This search determined the shear strain between [010] and [100] at which the mean nearest-neighbour distance of TiVMn2B2 (Fmm2) equalled 2.1748 Å within 0.0010 Å, using PBEsol in the unnamed code. At no setting other than 0, +1.5, +3 and +4.5 % was a run possible.

At 0 %, the starting point, the result was 2.1913 Å. At the outermost setting, the first run had returned a value above the target. The search continued on the one remaining side with +3 %, which gave 2.1786 Å.

From the last two runs, a linear estimate placed the target at roughly +3.9 %. The nearest setting available was +4.5 %, which gave 2.1717 Å. The results for the neighbouring settings +3 % and +4.5 % lay on either side of 2.1748 Å, and both were outside the tolerance. The closest was 2.1717 Å, obtained with +4.5 %. Interpolating linearly between the two results gave about +3.8 % for the target.